The question addressed here is the biaxial strain in the (001) plane needed for the volume per atom of ZnCd3S4 (Pm) to reach 23.912 Å³ within 0.030 Å³. It is answered by PET-MAD-S 1.6 calculations run in UPET 0.3.1. Calculations are available only at -1, -0.5, 0, +0.5 and +1 %.

The initial run is made at 0 % and gives 23.782 Å³.

So far the value is too low. It is known that stretching a crystal usually gives it more volume. The next run accordingly used +0.5 % and obtained 23.919 Å³. This satisfies the tolerance around the target 23.912 Å³, and the search concludes after two runs.